**Finding the strain along [0001] under uniaxial stress at which Ti4NbN5 (R-3m) attains a chosen mean nearest-neighbour distance**

This section concerns the strain along [0001] under uniaxial stress needed for the mean nearest-neighbour distance of Ti4NbN5 (R-3m) to reach 2.1249 Å, within a tolerance of 0.0005 Å. I ran r2SCAN calculations in the unnamed code at successive settings. Calculations can be carried out only at the following settings: -1.6, -0.8, 0, +0.8 and +1.6 %.

The initial calculation at +1.6 % resulted in 2.1274 Å.
Given that stretching a crystal usually moves its atoms apart, and that the value so far was too high, the appropriate next setting was +0.8 %. At this setting I found 2.1251 Å.
The result agrees with the target within the tolerance, and the search was complete after two runs.